Which of 14 crystals of space group Pmm2 has a mean nearest-neighbour distance of 2.74 Å, within 0.04 Å? The mean nearest-neighbour distance is calculated with PET-OMat-S+D3(BJ) in UPET, one candidate at a time. Already available for every candidate is its mean atomic mass:

```
candidate	mean atomic mass (u)
BaZr2PbO6	62.30
GaB3PN3	21.89
Ta2NbVO10	47.55
AlB3PN3	16.55
InB3PN3	27.53
GaIn3SbAs3	95.09
GaIn3Sb4	112.65
ZnSn5O6	62.91
W3MoSe8	106.60
Zn2BeHgTe2Se2	94.19
Zn3CdO4	46.57
Cd4PTe2Br	101.96
Sc2GaInN4	41.31
AlAuTeSe	107.63
```

Guide for the choice: in earlier results for crystals of space group Pmm2, the mean nearest-neighbour distance was mostly larger where the mean atomic mass was higher.

The first candidate is Ta2NbVO10, with a mean nearest-neighbour distance of 1.90 Å. Below the target. Next is GaIn3Sb4, whose mean atomic mass is higher at 112.65 u, with a result of 2.75 Å. This crystal matches the target value 2.74 Å, so the search stops after two runs.